## Choosing among films that contain gallium by surface energy

The task is to find, among 11 films that contain gallium, a crystal whose surface energy is 0.52 J/m². A deviation of 0.05 J/m² is allowed. The calculations use PBEsol in the unnamed plane-wave code, one crystal after another. Start with what is known. Earlier calculations give the following mean nearest-neighbour distances for the candidates.

```
candidate        crystal structure   film  mean nearest-neighbour distance (Å)
Al2GaIn3N6(010)                 Cm  5.0 Å                                 1.90
GdGaO3(001)                   C2/m  5.8 Å                                 1.91
Ga3As2P(11-20)                P3m1  9.9 Å                                 2.39
Sc2GaInN4(010)              P2_1/m  4.7 Å                                 1.99
CaGaPt(010)                   Pnma  8.8 Å                                 2.65
AlGaInP3(11-20)               P3m1  7.9 Å                                 2.37
Ga5AsP3N(100)                 Imm2  3.8 Å                                 2.18
GaIn2As3(11-20)               P3m1  4.2 Å                                 2.50
GaAlP2(110)                  I-42d  7.7 Å                                 2.33
Ga2O3(100)                    Pbcn  3.7 Å                                 1.90
GaInTe5(100)                   I-4  4.0 Å                                 2.71
```

Earlier results for films that contain gallium show that those with a larger mean nearest-neighbour distance mostly have a lower surface energy. We use this to choose the next candidate.

Start with Ga2O3(100). Its surface energy is 1.30 J/m².

Too high. We move to a larger mean nearest-neighbour distance and choose GaAlP2(110) (2.33 Å). This gives 0.93 J/m².

The result lies above the target. So we turn to GaIn2As3(11-20), which has a larger mean nearest-neighbour distance of 2.50 Å. Its value is 0.46 J/m².

The last two results define a straight line. On it, the target falls at a mean nearest-neighbour distance of about 2.48 Å. Ga3As2P(11-20) comes closest, with 2.39 Å, and gives 0.74 J/m².

After four runs, the search ends without a match for 0.52 J/m². The mean nearest-neighbour distance we need lies between 2.39 Å and 2.50 Å. This follows from the results and the rule that guided the search. No untried candidate lies in that window. The closest value we found was 0.46 J/m², for GaIn2As3(11-20).